The question here is at which pressure the density of Hf4Mo2BN (P-3m1) reaches 12.3 g/cm³, within 0.1 g/cm³. We answer it with PBE calculations in VASP. Only the following settings are available for runs: 0, 4, 8 and 16 GPa.

The first run, at 0 GPa, gives 12.0 g/cm³. Running 8 GPa next gives 12.6 g/cm³. This setting was chosen because the value was too low and pressure raises the density. From the last two runs, a linear estimate lands at about 4.0 GPa. The closest setting we have is 4 GPa. There the value is 12.3 g/cm³. Since the value is within the tolerance, the workflow stops at this point.